Calculations with GFN1-xTB in tblite were used to find the biaxial strain in the (11-20) plane that brings the density of Si4SnC5 (R3m) to 3.96 g/cm³ within 0.01 g/cm³. Calculations are available only at 0, +1.2, +2.4 and +3.6 %.

The initial calculation at 0 % yields 4.15 g/cm³.

The result is too high. The side of the next step is fixed by the fact that stretching a crystal usually lowers its density, and the run at +2.4 % gave 4.00 g/cm³.

Drawing a straight line through the last two points places the target at about +3.0 %. The run at +3.6 %, the nearest available setting, gives 3.93 g/cm³.

The target of 3.96 g/cm³ lies between the results for the neighbouring settings +2.4 % and +3.6 %, but neither is within the tolerance. The closest is +3.6 %, with 3.93 g/cm³. Linear interpolation between the two results reaches the target at about +3.1 %.

All runs are summarized in the table below, in the sequence in which they were carried out.

| strain (%) | density (g/cm³) |
|---|---|
| 0 | 4.15 |
| 2.4 | 4.00 |
| 3.6 | 3.93 |